Goal: among 12 crystals of space group R3 that contain germanium, find one with a formation energy of -0.4662 eV/atom, within 0.0800 eV/atom. Formation energy is calculated one candidate at a time with PBEsol in GPAW.

Mean nearest-neighbour distance of the candidates, from earlier calculations:

<table>
<tr><th>candidate</th><th>mean nearest-neighbour distance (Å)</th></tr>
<tr><td>Co4Si3Ge</td><td>2.3197</td></tr>
<tr><td>Co3IrSi3Ge</td><td>2.3497</td></tr>
<tr><td>Al2GeSnO6</td><td>1.9435</td></tr>
<tr><td>Ru4Ge3Sn</td><td>2.4933</td></tr>
<tr><td>Co8Si7Ge</td><td>2.3072</td></tr>
<tr><td>IrRu3Ge4</td><td>2.4474</td></tr>
<tr><td>Mg2TiGeO6</td><td>1.9097</td></tr>
<tr><td>GePb6C5</td><td>2.3217</td></tr>
<tr><td>Li2WGeS6</td><td>2.3287</td></tr>
<tr><td>Ta3V3GaGe</td><td>2.5326</td></tr>
<tr><td>Li2WGeTe6</td><td>2.7187</td></tr>
<tr><td>MnRu3Ge4</td><td>2.4393</td></tr>
</table>

The choice follows a trend seen before in crystals of space group R3 that contain germanium. A larger mean nearest-neighbour distance there mostly means a higher formation energy.

Starting point Ru4Ge3Sn, result -0.2314 eV/atom. Result too high. Next candidate MnRu3Ge4, mean nearest-neighbour distance 2.4393 Å, smaller than before. Result -0.2778 eV/atom. Line through the last two results: mean nearest-neighbour distance ≈ 2.2200 Å. Nearest candidate left is Co8Si7Ge at 2.3072 Å. It gives -0.6513 eV/atom. From a linear estimate, the target lies at a mean nearest-neighbour distance of about 2.3727 Å. Co3IrSi3Ge has 2.3497 Å and yields -0.5659 eV/atom. After four runs, the search stops here. The trend in the results and the search rule place the wanted mean nearest-neighbour distance between 2.3497 Å and 2.4393 Å, and no untried crystal has a value there. The nearest was Co3IrSi3Ge's, at -0.5659 eV/atom.